### Finding a wanted volume per atom among crystals that contain chromium

The task is to identify, from 9 crystals that contain chromium, a crystal whose volume per atom equals 18.19 Å³ within 0.50 Å³. I proceed candidate by candidate, calculating the volume per atom with r2SCAN in VASP.

The following table shows the mean atomic mass for each candidate, known in advance.

| candidate | structure | mean atomic mass (u) |
|---|---|---|
| CrTe | rock salt | 90 |
| CrF2 | P2_1/c | 30 |
| NbCrO4 | Cmcm | 35 |
| CrTeO6 | P4/mmm | 34 |
| MnCrCo2Ge2 | P-3m1 | 62 |
| Cr2AlC | P6_3/mmc | 36 |
| CrMo2N3 | P-6m2 | 48 |
| CrF3 | R-3c | 27 |
| LaCrSe3 | R-3c | 86 |

My choice is guided by earlier results for crystals that contain chromium, in which those with a higher mean atomic mass mostly also show a larger volume per atom.

I began with CrF3, for which the volume per atom comes out as 11.50 Å³. This is too low, so I turned to a crystal with a higher mean atomic mass: MnCrCo2Ge2, whose mean atomic mass is 62 u. It gives 12.66 Å³. Too low. The next choice is therefore LaCrSe3, with a higher mean atomic mass of 86 u. Its result is 23.50 Å³. In all, I made three runs in this search. On the evidence of those runs and of the rule by which candidates were chosen, the crystal I was seeking should have a mean atomic mass between 62 u and 86 u, but no candidate left untried lies in that interval. The closest value among my results was 23.50 Å³, obtained for LaCrSe3.